The search covers 10 crystals that contain gallium and looks for a minimum direct gap of 0.587 eV within 0.040 eV. Each candidate is calculated in turn with DD-RSH-CAM in VASP. Crystal structures come from a prior relaxation with r2SCAN.

The mean atomic mass is available for all candidates beforehand:

| candidate | structure | mean atomic mass (u) |
|---|---|---|
| Ga2SiS | I-42d | 49.90 |
| AgGaS2 | R3m | 60.43 |
| Al2GaAsP2 | Imm2 | 43.43 |
| AlGaAu2S4 | I-4 | 77.36 |
| GaAl3N4 | R-3m | 25.84 |
| Ga4AsP3 | R3m | 55.84 |
| AgGaS2 | P3m1 | 60.43 |
| Al3Ga3Sb5As | P3m1 | 81.15 |
| Al3Ga3AsP5 | P3m1 | 43.33 |
| Al2GaSbP2 | Imm2 | 51.23 |

For crystals that contain gallium, the minimum direct gap is mostly smaller where the mean atomic mass is higher, according to earlier results. The next candidate is chosen on this basis.

1. Starting with AgGaS2 (P3m1), the result is 2.327 eV.
2. To lower the result, Al3Ga3Sb5As is tried, with a higher mean atomic mass of 81.15 u. It gives 0.592 eV.

With this crystal the target 0.587 eV is met, and the search ends after two runs.